Which of 10 crystals of space group Cm has a minimum direct gap of 0.779 eV, within 0.030 eV? We calculate the minimum direct gap with HSE06@PBE in GPAW 26.7.0, one candidate at a time. The geometries are those relaxed beforehand with PBE+D3(BJ).

The mean atomic mass of every candidate is already known:

```
candidate      mean atomic mass (u)
HfPt2Se5S                    110.62
Ga6TeSe3S2                    70.58
Al2GaInSe6                    71.23
PtW2Se2S4                     94.33
BiSbI                        152.55
Si2AsP                        40.52
Hf2SeS3                       88.69
MgCdBr2Cl2                    61.24
Bi2Sb2Te2SeS3                109.18
GaB3AsN3                      27.39
```

Earlier results on crystals of space group Cm guide the selection. Where the mean atomic mass is higher, the minimum direct gap is mostly smaller.

1. The candidate Bi2Sb2Te2SeS3 goes first and gives 0.868 eV.
2. The result exceeds the target. We move to a higher mean atomic mass and pick HfPt2Se5S (110.62 u), which gives 1.240 eV.
3. For HfPt2Se5S, the value moves the wrong way. The mean atomic mass alone does not settle the outcome. Since the value is too high, we choose BiSbI, whose mean atomic mass is higher at 152.55 u. Its result is 0.771 eV.

The value falls within the tolerance, which makes this the crystal the search looks for.